Using tblite with GFN1-xTB, Debye temperature is calculated candidate by candidate to find which of 12 crystals of space group Cm reaches 1432.4 K within 20.0 K.

The mean atomic mass of each candidate is already known and listed below.

| candidate | mean atomic mass (u) |
|---|---|
| Al7InAs3P5 | 43 |
| B4PN3 | 15 |
| Si3Ge2Sn | 58 |
| Al5InP6 | 36 |
| Ga6SbAs5 | 76 |
| Al3GaIn2P6 | 47 |
| SiGe4Sn5 | 91 |
| Si3SnC4 | 31 |
| Al6SbAs4P | 51 |
| Al5AsP4 | 33 |
| AlGa5As6 | 69 |
| Si7GeSn4 | 62 |

For crystals of space group Cm, earlier results show that a higher mean atomic mass mostly goes with a lower Debye temperature. This trend guides the choice of the next candidate.

First in line is AlGa5As6, with a Debye temperature of 283.6 K.

Next is Si3SnC4, whose mean atomic mass of 31 u is lower. Its result is 739.7 K.

A lower mean atomic mass is needed, and B4PN3 (15 u) is calculated next, returning 1427.0 K.

This identifies the crystal sought, which concludes the search.